### Adjusting the biaxial strain in the (001) plane to reach a required minimum direct gap of Si3Ge2SnN8 (Pm)

The question is at which biaxial strain in the (001) plane the minimum direct gap of Si3Ge2SnN8 (Pm) reaches 4.79 eV, within 0.02 eV. This is answered by calculations with PBE0@PBE in GPAW 26.7.0. Geometries were taken from a previous relaxation with PBEsol. The available settings are limited to 0, +1.2, +2.4 and +3.6 %.

The first run, at +1.2 %, gives 4.69 eV. This is too low, and from one run the direction to go is not known, so a second run is made at +3.6 %. It gives 4.39 eV. The linear estimate based on the last two points is about +0.4 %. Since 0 % is the nearest setting that can be used, it was run next and yields 4.78 eV. This falls within the tolerance, so the search is complete after three runs.